What we want is the strain along [0001] under uniaxial stress at which WMoN2 (P-3m1) has a volume per atom of 10.102 Å³, give or take 0.010 Å³. To find it, we run PBE calculations in VASP. Our options for the calculation are -1.5, 0, +1.5 and +3 %. Any answer has to be one of these.

Starting with +1.5 %, the result is 10.240 Å³.

Here is the reasoning. The value is too high, and stretching a crystal usually gives it more volume. Following that, we pick -1.5 % and get 10.096 Å³.

Here the result is inside the tolerance, and the search is done after two runs.